# Setting the volume per atom of GaBPN (P-6m2) by adjusting the strain along [11-20] under uniaxial stress

We want the strain along [11-20] under uniaxial stress at which GaBPN (P-6m2) has a volume per atom of 15.06 Å³, give or take 0.01 Å³, and find it with PBE+D3(BJ) in VASP. We can run calculations at 0, +0.8, +1.6 and +2.4 % and at no other settings.

The search begins with a run at 0 %, giving 14.88 Å³. So far the result is too low, and we know that stretching a crystal usually gives it more volume. That points to +0.8 % as the next setting. It gives 14.95 Å³. From a straight line through the last two runs, the target should lie near +2.06 %. A run at +2.4 %, the nearest setting on offer, gives 15.09 Å³. The target lies between the results at +0.8 % and +2.4 %, so the next run is at +1.6 %, in between. It gives 15.02 Å³. No setting meets the tolerance. The target of 15.06 Å³ lies between the results for +1.6 % and +2.4 %, which are neighbours among the available settings, but neither is close enough. The nearer of the two is +2.4 %, at 15.09 Å³. A straight line between the two results reaches the target at about +2.06 %.